The question here is which of 12 crystals of space group P3 has a transverse speed of sound of 4.12 km/s, within 0.07 km/s. The transverse speed of sound is calculated with PET-OMat-S in UPET 0.3.1, one candidate at a time. For each candidate, the mean nearest-neighbour distance from earlier calculations is as follows.

\begin{tabular}{lr}
\hline
candidate & mean nearest-neighbour distance (Å) \\
\hline
Sc3Al3Ga3In2BN12 & 1.9101 \\
Ta3VCr2C6 & 2.0126 \\
Ni3SeS & 2.2858 \\
Si5SnPbC5 & 1.9986 \\
TaSi5SnC5 & 1.9939 \\
ZrSi5SnC5 & 2.0048 \\
Sc3Al3GaIn4BN12 & 1.9306 \\
TaNbVN3 & 2.0354 \\
Sc3Al3Ga2In3BN12 & 1.9203 \\
MgBe4CdTe6 & 2.5157 \\
Si5GeSnC5 & 1.9734 \\
Ca3Ag3AsP2 & 2.7926 \\
\hline
\end{tabular}

In earlier results for crystals of space group P3, the transverse speed of sound was mostly lower when the mean nearest-neighbour distance was larger. The next candidate is chosen with this in mind. The search begins with Si5SnPbC5, and the result is 4.37 km/s. The value is too high, which points to a larger mean nearest-neighbour distance. The next choice, TaNbVN3 at 2.0354 Å, yields 4.09 km/s. The search therefore ends with this crystal.